I have 13 crystals of space group C2 to choose from, and I want one with a mean nearest-neighbour distance of 2.24 Å within 0.03 Å. I compute the mean nearest-neighbour distance for one candidate at a time, with MACE-MPA-0 in MACE.

The following table lists the known mean atomic mass for each candidate.

| candidate | mean atomic mass (u) |
|---|---|
| Mg3ZnGe4O12 | 31.0 |
| Mg2Ge2Sb3P | 73.8 |
| ZrTi5C2N2 | 38.3 |
| Al8CoCu3 | 38.8 |
| Al2In2S5O | 46.0 |
| Zr3Hf2VN6 | 63.8 |
| MgCdAs2O7 | 36.2 |
| Ta3NbP4 | 95.0 |
| Ge3Se2O4 | 48.9 |
| Sn4Pb6Te6Se3S | 137.6 |
| Ga2Ag2TeSe3 | 90.0 |
| LiFeAs2O7 | 29.5 |
| GePb2O6 | 64.8 |

Among crystals of space group C2, earlier results show that a higher mean atomic mass mostly goes with a larger mean nearest-neighbour distance. I let this guide which candidate to try.

1. Starting with Ge3Se2O4, I get 1.90 Å for the mean nearest-neighbour distance.
2. Since the result is too low, I moved to Mg2Ge2Sb3P, whose mean atomic mass is higher at 73.8 u. The result is 2.52 Å.
3. Drawing a straight line through the two latest results suggests a mean atomic mass of roughly 62.6 u. The closest remaining crystal is Zr3Hf2VN6, at 63.8 u, which yields 2.23 Å.

This crystal is the one that matches the target of 2.24 Å, so the search is complete.